This page records a search among 15 films that contain zinc for an ionisation energy of 5.72 eV (tolerance 0.07 eV). Calculations were done one by one with PBEsol in GPAW 26.7.0. From earlier calculations I have the band gap for every candidate:

```
candidate         crystal structure                    film  band gap (eV)
SrZnNF(100)                  P4/nmm                   7.3 Å          1.033
LiZn2CuP2(110)                    –  8 Å, Cu at the surface          0.590
ZnGa2S4(101)                  I-42m                   4.7 Å          2.054
Zn2PI(11-20)                   P3m1                   8.1 Å          1.894
Zn2AsI(11-20)                  P3m1                   4.2 Å          2.657
MgZn2CdO4(11-20)               P3m1                   5.0 Å          1.615
ZnSe(110)                         –  8 Å, Se at the surface          1.901
SrZn2Sb2(11-20)               P-3m1                   4.5 Å          1.218
CsKZn2P2(11-20)                   –  8 Å, Cs at the surface          1.250
Mg3ZnCd2Te6(010)                 Cm                   6.8 Å          1.885
Mg2ZnO3(001)                 I4/mmm                  19.0 Å          2.185
ZnP2(100)                    Pna2_1                   4.6 Å          1.494
MgZnSe2(11-20)                 P3m1                   8.2 Å          2.397
ZnPbS2(010)                      Cm                   3.7 Å          2.544
ZnTe(10-10)                       –  7 Å, Te at the surface          1.778
```

In earlier results for films that contain zinc, the ionisation energy is mostly higher when the band gap is larger. This trend guides the choice.

1. First candidate: ZnPbS2(010), with 5.58 eV.
2. To bring the value up I chose Zn2AsI(11-20), with a larger band gap (2.657 eV). It gives 5.73 eV.

This crystal is the match, and the search is finished after two runs.